### Dependence of the band gap of CaH2 (Pnma) on shear strain between [001] and [100]

The aim is the shear strain between [001] and [100] giving CaH2 (Pnma) a band gap of 2.912 eV, within 0.005 eV, found by PBE calculations in ABINIT. Values exist only at 0, +2.25, +4.5 and +6.75 %, with no intermediate settings.

At 0 % the result is 3.012 eV. The next run uses +4.5 % and gives 2.966 eV. It lies on the only remaining side, because the first run, at an extreme setting, was too high. The last step went the right way but not far enough, so +6.75 % is next, giving 2.911 eV. This is within the tolerance of the target, and the search ends.